Out of 14 crystals of space group Pmmm, I looked for one with a Debye temperature of 560 K, within 10 K. Each candidate was calculated in turn using PET-OMat-S in UPET. The table below lists the mean nearest-neighbour distance of each candidate, taken from earlier calculations.

```
candidate,mean nearest-neighbour distance (Å)
CaLaSn5Pb,3.3644
Nb3WO8,2.0421
SrCaAsCl,2.9187
Mn2Al4GaNi,2.6136
Ta3Si5,2.5732
Fe2CoNi4Pt,2.4999
NiPtIr2,2.6373
HfNbSi2,2.6606
Al4NiPtIrRu,2.5633
NiCuAgSn,2.6895
AlCoCu,2.3942
MnFeCo2,2.4560
Mn2CoNi,2.4189
Hf2TiVO8,1.9948
```

For crystals of space group Pmmm, earlier results suggest that a larger mean nearest-neighbour distance usually goes with a lower Debye temperature. This trend helped to decide which candidate to try next.

1. For the first candidate, SrCaAsCl, the Debye temperature is 286 K.
2. Since the result is too low, I moved to Nb3WO8, whose mean nearest-neighbour distance is smaller at 2.0421 Å, and this gives 523 K.
3. The result falls short of the target, so Hf2TiVO8 was chosen for its smaller mean nearest-neighbour distance (1.9948 Å). It gives 566 K.

This is within the tolerance, so this crystal is the one that was being looked for.